## The share of W replaced by Mo at which WSe3 (P4/ncc) reaches a target density

For WSe3 (P4/ncc), we search for the share of W replaced by Mo that brings the density to 6.3 g/cm³. A result within 0.1 g/cm³ counts as a match. The method is PBE+D3(BJ), and the program is the unnamed code. Only the following settings are possible for the runs: 0, 25, 50, 75 and 100 %.

At 25 %, the first run gives 6.0 g/cm³.

This is too low. One run does not show which way to go. So we make a second run at 0 %. It gives 6.3 g/cm³.

That is close enough to the target of 6.3 g/cm³. The search stops here.